### Finding the biaxial strain in the (001) plane that gives Hf3TiO8 (Immm) a chosen band gap

We asked at which biaxial strain in the (001) plane the band gap of Hf3TiO8 (Immm) reaches 2.51 eV, to within 0.01 eV, and answered this with PBEsol calculations in GPAW. Only the settings 0, +0.75, +1.5 and +2.25 % are accessible in these calculations.

The first run, at 0 %, gives 2.62 eV.

Because the first run was made at an extreme setting and its value came out too high, the search can move in one direction only. With +1.5 %, the result is 2.52 eV.

This is within the tolerance, so the search is complete.